## Worked example: which shear strain between [11-20] and [0001] yields the wanted mean nearest-neighbour distance for Ge (P6_3/mmc)

Our target is a mean nearest-neighbour distance of 2.451 Å for Ge (P6_3/mmc), with a tolerance of 0.001 Å. The quantity to vary is the shear strain between [11-20] and [0001]. Calculations are done with r2SCAN in GPAW. Only the settings 0, +1.2, +2.4 and +3.6 % are available for the calculations.

Start with a run at 0 %. This gives 2.455 Å. The first setting lies at the end of the range. Its value is too high. So the search continues on the one side that is left, with +1.2 %. This gives 2.451 Å. This is within the tolerance. The search ends here.